To find which of 12 films with (100) faces has an ionisation energy of 5.822 eV within 0.100 eV, candidates are calculated singly with PW91 in GPAW 26.7.0. Before these calculations, all structures had been relaxed with PBEsol. The following values of band gap come from earlier calculations on the candidates.

```
candidate,crystal structure,film,band gap (eV)
SnO2(100),P4_2/mnm,11.9 Å,1.5
Al2Ga2In2Sb3As3(100),–,"8 Å, Sb at the surface",0.4
ZrTiO4(100),I-4m2,9.7 Å,2.4
LiGaO2(100),Pna2_1,8.1 Å,2.0
Si2GeC(100),Pmn2_1,10.2 Å,0.3
Sc2GeTe3Se(100),Imm2,14.3 Å,0.5
Sc2AlIn2N5(100),–,"9 Å, Al at the surface",0.3
Ga2O3(100),C2/m,11.9 Å,2.3
Ga3As2N(100),Imm2,5.6 Å,0.6
Cs2S3(100),Cmc2_1,15.1 Å,1.5
Li3PS4(100),I-42m,8.3 Å,2.1
GaIn2As3(100),Imm2,8.4 Å,1.0
```

Among films with (100) faces, a larger band gap has mostly gone with a higher ionisation energy in earlier results. The search uses this to pick the next candidate. The first candidate is ZrTiO4(100), with an ionisation energy of 6.435 eV. With the value too high, the next candidate is Li3PS4(100), with a smaller band gap (2.1 eV). It yields 5.797 eV. This crystal satisfies the target, and no further candidates are needed.